## Adjustment of biaxial strain in its plane to reach a prescribed minimum direct gap for NaBiCl4 (single layer)

For NaBiCl4 (single layer), the biaxial strain in its plane giving a minimum direct gap of 2.83 eV within 0.01 eV is located with PBEsol+D3 calculations in GPAW 26.7.0. Only 0, +1, +2 and +4 % are supported as settings for new runs.

At 0 %, a value of 3.01 eV is obtained.

The opening run at the outermost setting gave too high a value. The search was accordingly continued on the only side left, with +2 %, for which 2.92 eV was obtained.

From a straight line through the last two results, the target is expected at about +4.0 %. The run at +4 %, the nearest possible, gives 2.83 eV.

This is within the tolerance, and the search ends.